The aim was to find the biaxial strain in the (110) plane at which GaAlP2 (P-4m2) attained a band gap of 1.90 eV within 0.02 eV. Calculations were performed with r2SCAN in VASP. Only the settings 0, +1.2, +2.4 and +3.6 % were available for the calculations.

The search began at +3.6 %, which gave 1.43 eV.

Since the opening run at an outermost setting fell short of the target, the search continued on the one remaining side, with +2.4 %, which yielded 1.59 eV.

A straight line through the last two runs reached the target at about +0.1 %. The nearest available setting, 0 %, gave 1.89 eV.

With this value within the tolerance, the search ended.